**Search among films that contain tantalum for a specified density of states near the Fermi level**

Which of 9 films that contain tantalum has a density of states near the Fermi level of 0.599 states/eV per atom, within 0.050 states/eV per atom? To answer this, candidates are calculated one after another using PBE in VASP 6.6.1.

The mean nearest-neighbour distance of each candidate is known from earlier calculations and is listed below.

| candidate | crystal structure | film | mean nearest-neighbour distance (Å) |
|---|---|---|---|
| TiTa(110) | – | 9 Å, Ti at the surface | 2.733 |
| TaAg3(111) | Cu3Au type | 7.2 Å | 2.875 |
| TaAl(10-10) | R-3m | 4.2 Å | 2.700 |
| TaMoN2(10-10) | P-3m1 | 7.5 Å | 2.138 |
| TaN(10-10) | P-62m | 16.6 Å | 2.093 |
| Ta2VC3(001) | – | 14 Å, Ta at the surface | 2.138 |
| Ta2MoN3(11-20) | – | 9 Å, Mo at the surface | 2.150 |
| TaNb2C3(001) | Immm | 14.3 Å | 2.187 |
| TaAlRu2(110) | P4/mmm | 8.8 Å | 2.613 |

The choice is guided by earlier results for films that contain tantalum, in which a larger mean nearest-neighbour distance usually accompanies a higher density of states near the Fermi level.

The first candidate is Ta2MoN3(11-20), whose density of states near the Fermi level comes out at 0.537 states/eV per atom. With the value below the target, a candidate with a larger mean nearest-neighbour distance is needed, and TaNb2C3(001) (2.187 Å) gives 0.401 states/eV per atom. The rule of thumb fails for TaNb2C3(001), whose result lies further from the target, so the mean nearest-neighbour distance cannot be all that matters. The search continues from here. With the value below the target, a candidate with a larger mean nearest-neighbour distance is needed, and TaAlRu2(110) (2.613 Å) gives 0.591 states/eV per atom. This is the crystal that was sought, and the search ends here.